Which of 8 crystals that contain titanium has a density of states near the Fermi level of 0.86 states/eV per atom, within 0.01 states/eV per atom? To answer this, the density of states near the Fermi level is calculated with PW91 in Quantum ESPRESSO for one candidate after another. The structures used here come from an earlier relaxation with r2SCAN.

Each candidate's mean atomic mass is already available and is shown in the table below.

| candidate | structure | mean atomic mass (u) |
|---|---|---|
| TiSi | Cmmm | 37.98 |
| TiWN | P4/nmm | 81.90 |
| HfTiNb2N4 | Pmm2 | 58.52 |
| Ti4AlInN2 | P-6m2 | 45.16 |
| TiTaRu2 | P4/mmm | 107.74 |
| TiAlRu2 | P4/mmm | 69.25 |
| TiNbRu2 | P4/mmm | 85.73 |
| Ti3NbSi4 | Pmmm | 43.61 |

For crystals that contain titanium, earlier results indicate that the density of states near the Fermi level is mostly higher where the mean atomic mass is higher. The choice of candidates follows this trend. The first candidate is Ti3NbSi4, and its density of states near the Fermi level comes out at 0.62 states/eV per atom. This is too low, so the next candidate has a higher mean atomic mass: TiWN, whose mean atomic mass is 81.90 u. It gives 0.86 states/eV per atom. This crystal meets the requirement, and the search ends here.